**TiSe2 (sheet): finding the right share of Ti replaced by Bi for a target work function**

Goal for TiSe2 (sheet): find the share of Ti replaced by Bi at which its work function reaches 5.590 eV, within 0.020 eV. We calculate this with PBEsol in GPAW 26.7.0. The available settings are limited to 0, 8.33, 14.29 and 25 %, and the answer must be sought among these.

The first run, at 25 %, gives 5.643 eV. Since the first run already used an extreme setting and its value was too high, the search can only move one way. 8.33 % is next and gives 5.434 eV. With the target between 8.33 % and 25 %, the next run is at 14.29 %. It gives 5.598 eV. This falls within the tolerance of the target, and the search ends after three runs.